## Candidates among crystals that contain chromium for a required bulk modulus

The question is which of 11 crystals that contain chromium has a bulk modulus of 73.7 GPa, within 6.0 GPa. Candidates were calculated one after another with PET-OMat-S using UPET. For each candidate, the mean nearest-neighbour distance is known from previous calculations and is shown in the table below.

```
candidate          mean nearest-neighbour distance (Å)
Ta2CrMoN4 (P3m1)                                  1.95
HfCr4C5 (R-3m)                                    2.07
VCrP8 (C2)                                        2.23
CrNiB8 (P2/m)                                     1.80
Ta8Cr (I4/mmm)                                    2.79
TaNbCrC3 (Imm2)                                   2.16
ZrHfCrN3 (I4mm)                                   2.14
Cr4AlPbC2 (P-6m2)                                 2.20
VCrAs2 (P-3m1)                                    2.51
Cr3Sn (P6_3/mmc)                                  2.46
Cr2W3N5 (P-6m2)                                   2.12
```

The selection was guided by earlier results for crystals that contain chromium, in which a larger mean nearest-neighbour distance is mostly accompanied by a lower bulk modulus.

1. The first candidate is CrNiB8, whose bulk modulus was calculated as 248.3 GPa.
2. The target having been exceeded, VCrAs2 was chosen for its larger mean nearest-neighbour distance of 2.51 Å. Its calculation gave 74.5 GPa.

This crystal was therefore identified as the one sought, after two runs.